# Locating a given elastic constant C12 among crystals that contain scandium

To identify which of 12 crystals that contain scandium had an elastic constant C12 of 33 GPa within 4 GPa, the candidates were calculated individually with PBEsol in VASP 6.6.1.

Values of the formation energy for each candidate were available from earlier calculations and are listed in the following table.

| candidate | structure | formation energy (eV/atom) |
|---|---|---|
| LaScO3 | cubic perovskite | −3.44 |
| ScAuS2 | R-3m | −1.20 |
| Sc3Ga2InN6 | P3m1 | −1.05 |
| ScCdSbS | R3m | −0.55 |
| YScIn2N4 | R3m | −0.90 |
| Sc3AlN4 | Pm-3m | −1.80 |
| ScAuTe2 | R-3m | −0.62 |
| ScAlGa2Se6 | R3 | −0.79 |
| MgSc4CdO8 | F-43m | −3.14 |
| ScAlCu2O4 | P-3m1 | −2.23 |
| Sc4InN5 | I4/m | −1.62 |
| Sc3C2Cl | P-3m1 | −1.06 |

In earlier results for crystals that contain scandium, crystals whose formation energy was higher mostly had a lower elastic constant C12. Candidates were chosen with this in mind.

1. Starting with LaScO3, the calculation gave 79 GPa.
2. As the value exceeded the target, the next candidate was ScAlCu2O4, whose formation energy was higher at −2.23 eV/atom. The result was 79 GPa.
3. Being too high, the result led to the choice of Sc3C2Cl, a crystal with a higher formation energy of −1.06 eV/atom, which yielded 68 GPa.
4. The value lay above the target, so the search moved to a higher formation energy. For ScCdSbS, with −0.55 eV/atom, the calculation gave 34 GPa.

This crystal matched the target of 33 GPa, and the search ended after four runs.